We used VASP with PBEsol to work out which pressure gave AgPbAs (P4_2/mmc) a lattice parameter c of 6.70 Å, allowing 0.03 Å either way. Only the settings 0, 1.5, 3 and 6 GPa are admissible for the calculations.

Our first try was at 6 GPa, which came out at 6.35 Å.

At this point the value was too low. We knew that pressure usually shortens the lattice parameters, so we moved to 3 GPa, which gave 6.55 Å.

That step went the right way but not far enough, so we went further, to 1.5 GPa. It gave 6.71 Å.

This result was close enough to the target of 6.70 Å, and the search ended after three runs.

Interpolating between the runs, we found that exactly 6.70 Å would have been reached at about 1.59 GPa.